# PtSnSe2S2 (Pm): control of the lattice parameter c by variation of the pressure

The aim is to identify the pressure for which the lattice parameter c of PtSnSe2S2 (Pm) equals 6.3970 Å to within 0.0030 Å. This is addressed by calculations with the unnamed code at the PBE+D3(BJ) level. Runs can be carried out at 0, 2, 4 and 8 GPa and at no other settings.

The initial run is performed at 0 GPa and gives 6.4067 Å. Because pressure usually shortens the lattice parameters, and the current value is too high, the search was moved to 4 GPa. There, 6.3808 Å was obtained.

The straight line through the two latest values crosses the target at roughly 1.5 GPa. Accordingly, 2 GPa is chosen as the nearest available setting, and 6.3902 Å is obtained. The target of 6.3970 Å lies between the results for 0 GPa and 2 GPa, which are neighbouring settings, but neither result is within the tolerance. The closest is 2 GPa, with 6.3902 Å. Linear interpolation between the two results reaches the target at about 1.2 GPa.